Which of 10 crystals that contain chlorine has an effective electron mass of 0.40 mₑ, within 0.02 mₑ? We calculate the effective electron mass with r2SCAN in VASP, one candidate after another.

For each candidate, the band gap is already known from earlier calculations:

| candidate | structure | band gap (eV) |
|---|---|---|
| CsRb3Li2In2Cl12 | R3m | 4.00 |
| Ag4BrCl3 | P-43m | 1.56 |
| Cs2SiCl6 | Fm-3m | 3.87 |
| RbKSr2Cl6 | Cmmm | 5.50 |
| GeClF | P4/nmm | 2.80 |
| Cs2CdPbBr5Cl | Pmmm | 1.16 |
| BaClF | P4/nmm | 5.95 |
| Cs2InAgClF5 | I4mm | 2.50 |
| Cs2TeICl5 | I4mm | 2.40 |
| K4ZnHgCl8 | Pm | 3.54 |

For crystals that contain chlorine, earlier results link a larger band gap to a mostly larger effective electron mass, and the search relies on this link.

Our first calculation, for Cs2SiCl6, gives an effective electron mass of 0.67 mₑ. This is too high, so we turn to a crystal with a smaller band gap: Ag4BrCl3, with 1.56 eV, which gives 0.30 mₑ. Drawing a straight line through the two latest results, we expect the target at a band gap of about 2.18 eV. We take Cs2TeICl5, at 2.40 eV the closest left, and obtain 0.60 mₑ. None of the untried candidates has a band gap between 1.56 eV and 2.40 eV, the range in which the results so far and the search rule place the wanted crystal. The search therefore ends after three runs without finding it. The closest value belongs to Ag4BrCl3, at 0.30 mₑ.